We want the minimum direct gap of Sr3BiAs (Pm-3m) at 0.35 eV, within 0.01 eV. Calculations with r2SCAN in VASP 6.6.1 tell us which pressure achieves this. Runs are available at 0, 1.5, 3 and 4.5 GPa and at no other setting, so the answer must be one of these.

At 0 GPa, our first run yields 0.20 eV.

Our first choice is the setting at one end of the range, and the result is too low. Only one side is left to search. We continue with 3 GPa, which gives 0.35 eV.

The result matches 0.35 eV within the tolerance, which ends the search.